**Searching crystals that contain arsenic for a given elastic constant C44**

Among 8 crystals that contain arsenic, I looked for one with an elastic constant C44 of 38 GPa, within 1 GPa, calculating one at a time with PBE+D3(BJ) in SIESTA. I have listed the formation energy for every candidate below, as known from earlier calculations.

| candidate | formation energy (eV/atom) |
|---|---|
| Mg2AsCl (R3m) | -0.85 |
| InBAsP (R3m) | 0.12 |
| RbLuAsI (R3m) | -1.35 |
| Ga4SbAsP2 (P-42m) | -0.26 |
| KSr2AsBr2 (P-6m2) | -1.84 |
| KSr2AsCl2 (P-6m2) | -1.93 |
| Al2SbAs (P3m1) | -0.22 |
| Mg2AsCl (P3m1) | -1.14 |

To choose, I relied on what earlier results show for crystals that contain arsenic: where the formation energy is higher, the elastic constant C44 is mostly higher too.

KSr2AsCl2 came first and gave 12 GPa. With the result too low, Mg2AsCl (R3m) came next because of its higher formation energy (-0.85 eV/atom). It gave 12 GPa. To bring the value up, I chose Al2SbAs, with a higher formation energy of -0.22 eV/atom, and it gave 26 GPa. That is too low, so the next candidate needed a higher formation energy: InBAsP, with 0.12 eV/atom. It gave 40 GPa. Unfortunately, the search ended without finding it. What the results and the search rule point to is a formation energy between -0.22 eV/atom and 0.12 eV/atom, and there is no untested candidate left in that range. The closest value was that of InBAsP, at 40 GPa.